Setting the lattice parameter c of Bi2TeSe2 (R-3m) by means of share of Se replaced by S

The target is a lattice parameter c of 10.011 Å for Bi2TeSe2 (R-3m), with a tolerance of 0.020 Å. The setting varied is the share of Se replaced by S. Each run uses PET-OMat-S+D3(BJ) in UPET. Calculations are available only at 0, 33.3, 66.7, 83.3 and 100 %.

The first run is at 66.7 %. It gives 9.782 Å. The result is too low. A single run cannot show the direction. The next run is at 100 %, and it gives 9.600 Å. The straight line through the last two points gives 25 %. The nearest possible setting is 33.3 %. There the value is 9.859 Å. Further in the same direction lies 0 %. The run there gives 10.025 Å. This value is close enough to the target. The search is complete.